## Which of the films with (110) faces has the wanted ionisation energy: work so far

The question is which of 11 films with (110) faces has an ionisation energy of 5.4 eV, within 0.1 eV. We calculate the ionisation energy with HSE06@PBE in GPAW, one candidate at a time. Before these calculations, the structures had already been relaxed with PBE. Previous calculations supply the band gap of each candidate. They are summarised in the following table.

```
candidate,crystal structure,film,band gap (eV)
LiGaS2(110),I-42d,10.0 Å,3.817
LiCl(110),rock salt,20.0 Å,6.431
BAs(110),zinc blende,15.3 Å,1.077
AlN(110),zinc blende,10.9 Å,3.791
ZrHfO4(110),I4_1/a,7.2 Å,5.510
NaLaO2(110),–,"8 Å, La at the surface",2.990
SnSiO4(110),C222_1,15.8 Å,4.241
InSb(110),–,"12 Å, Sb at the surface",0.899
Ga3SbP2(110),–,"12 Å, Sb at the surface",0.798
Mg2ZnCdO4(110),P4mm,4.4 Å,2.769
In2BiSb(110),–,"9 Å, Bi at the surface",0.980
```

For films with (110) faces, previous results suggest that the band gap and the ionisation energy tend to rise together: a larger band gap mostly means a higher ionisation energy. The search makes use of this. A first run for AlN(110) yields 6.5 eV. The result is above the target, which points to a crystal with a smaller band gap. Next is Mg2ZnCdO4(110) (2.769 eV), giving 6.3 eV. The target lies lower, so we went to a crystal with a smaller band gap: BAs(110), at 1.077 eV, which gives 5.4 eV. This crystal is the one we were looking for, so the search stops here.